The question was at which biaxial strain in the (001) plane BaHf2PbO6 (P4/mmm) would have a volume per atom of 14.35 Å³, to within 0.03 Å³. Calculations with PBE in the unnamed plane-wave code were used to answer it. Calculations could be done only for the settings -2.4, -1.6, -0.8 and 0 %, and no values between or beyond these were available.

The first run, at 0 %, gave 14.67 Å³.

At this point the value was too high. From physics, stretching a crystal usually gives it more volume. Following this, -0.8 % was run next and gave 14.50 Å³.

A linear estimate based on the last two runs gave about -1.51 %. The run at the nearest available setting, -1.6 %, gave 14.34 Å³.

This met the target of 14.35 Å³ within the tolerance, so the search was complete.